To find the biaxial strain in its plane that gives Sb2S3 (single layer) an effective hole mass of 2.100 mₑ within 0.040 mₑ, I ran a series of PBEsol calculations with VASP. Only a fixed set of settings could be run, namely -1.5, -0.75, 0, +0.75 and +1.5 %.

The starting point was +1.5 %, where the value came out as 2.470 mₑ. At the extreme setting used first, the result came out too high. This left settings on one side only, and the following run, at 0 %, gave 2.026 mₑ. With the target bracketed by 0 % and +1.5 %, I chose +0.75 %, which lies in between, and obtained 2.122 mₑ. With this value inside the tolerance, I ended the search, having made three runs. Interpolating between the runs, exactly 2.100 mₑ would be reached at about +0.578 %.